For Sb2Te3 (R-3m), the aim is a volume per atom of 33.10 Å³, within 0.05 Å³, and the quantity to be varied is the biaxial strain in the (0001) plane. The calculations were carried out at the r2SCAN+D3(BJ) level in VASP. Calculations are, however, available only at -1, 0, +1 and +2 %, so the answer must be drawn from these settings alone.

At 0 %, the calculation yields 32.74 Å³. +2 % is the setting taken next. The reasoning is straightforward: the value is at present too low, and stretching a crystal usually gives it more volume. At +2 % the calculation gives 33.27 Å³.

On a linear estimate, the target should be met at approximately +1.4 %. The closest setting on offer is +1 %, and there the result is 33.01 Å³. The available settings do not permit the target to be met. The results for +1 % and +2 %, which are neighbours, lie on either side of 33.10 Å³, yet each misses it by more than the tolerance. +1 % gives the closest value, 33.01 Å³. A straight line between the two results crosses the target at around +1.3 %.